To find the biaxial strain in the (010) plane at which the volume per atom of Al2InP3 (Pmm2) comes to 21.885 Å³, give or take 0.050 Å³, I did a series of MACE-MPA-0 runs in MACE. I have -3.6, -2.4, -1.2 and 0 % to choose from when setting up runs, and nothing in between.

First run: 0 %, result 22.540 Å³. The result so far is too high. Since stretching a crystal usually gives it more volume, I moved to −2.4 %, which gives 21.884 Å³. The target of 21.885 Å³ is met within the tolerance, and the search stops.